# Tuning the volume per atom of Nb3CrS6 (P6_322) through the biaxial strain in the (10-10) plane

In this exercise we ask at which biaxial strain in the (10-10) plane the volume per atom of Nb3CrS6 (P6_322) reaches 17.81 Å³, within 0.02 Å³. We answer the question with PET-OMat-S calculations in UPET 0.3.1. For this task, the runs have been set up at 0, +0.5, +1 and +1.5 % and at no other settings.

At +0.5 %, where we start, the calculation gives 17.53 Å³. Since the value is too low and stretching a crystal usually gives it more volume, there is no need to test settings on the other side. The next run, at +1 %, produces 17.67 Å³. Fitting a straight line through the last two runs, we expect the target at about +1.50 %, so the next run is at +1.5 %, the nearest possible setting. It gives 17.81 Å³. This result is within the tolerance, which completes the search.

Here are all the runs from this section, listed in the order they were carried out.

| strain (%) | volume per atom (Å³) |
|---|---|
| 0.5 | 17.53 |
| 1 | 17.67 |
| 1.5 | 17.81 |